### Which strain along [100] under uniaxial stress gives Ta2O5 (Cmmm) the wanted uniaxial stress

For Ta2O5 (Cmmm), the strain along [100] under uniaxial stress that gives a uniaxial stress of 4.1 GPa, within 0.7 GPa, is sought here with PBE in the unnamed code. The accessible settings are limited to -3, -1.5, +1.5 and +3 %, and no intermediate values can be run.

A first run at +3 % yields 7.3 GPa.

Physically, more stretching needs more tensile stress. The value so far being too high, the next run uses +1.5 % and produces 3.7 GPa. Here the result falls within the tolerance, which concludes the search.